Lattice parameter b of La2TaNbO8 (C2) as a function of share of La replaced by Y

The aim is the share of La replaced by Y giving La2TaNbO8 (C2) a lattice parameter b of 11.352 Å, within 0.020 Å, found by MACE-MPA-0 calculations in MACE 0.3.16. Results are available solely for 0, 25, 50, 75 and 100 %.

Initially, at 0 %, the value is 11.641 Å.

A value above the target at the outermost setting leaves settings on one side only. The next, 50 %, yields 11.364 Å.

As this lies within the tolerance, no further runs are needed. The search took two runs.